**Determination of the biaxial strain in the (110) plane at which ScVO4 (I4_1/amd) attains a given minimum direct gap**

The question to be answered is at which biaxial strain in the (110) plane the minimum direct gap of ScVO4 (I4_1/amd) reaches 2.484 eV, within 0.010 eV. It is answered by calculations with PBEsol in VASP. Only a limited set of settings is available for the calculations, namely -3, -1.5, 0, +1.5 and +3 %.

The search is begun at +1.5 %, where 2.537 eV is found.

A value above the target is obtained, and a second point is needed to see the trend. At +3 %, the result is 2.487 eV. The required value, 2.484 eV, is reproduced within the tolerance, and the search is concluded.